**Search for the pressure that yields a specified volume per atom in Ni3Cu3Sn2 (R3m)**

Calculations with r2SCAN, performed in VASP 6.6.1, are used to find the pressure that brings the volume per atom of Ni3Cu3Sn2 (R3m) to 12.794 Å³ within 0.020 Å³. Runs can be carried out at 0, 1.5, 3, 4.5 and 6 GPa and at no other settings.

At 0 GPa, a value of 13.261 Å³ is obtained.
It is known that pressure lowers the volume per atom. With the value so far too high, 1.5 GPa was therefore calculated next, giving 13.136 Å³.
The straight line through the two latest values crosses the target at roughly 5.6 GPa. Accordingly, 6 GPa is chosen as the nearest available setting, and 12.800 Å³ is obtained.
This result meets the target within the tolerance. The search was accordingly concluded, three runs having been made in all.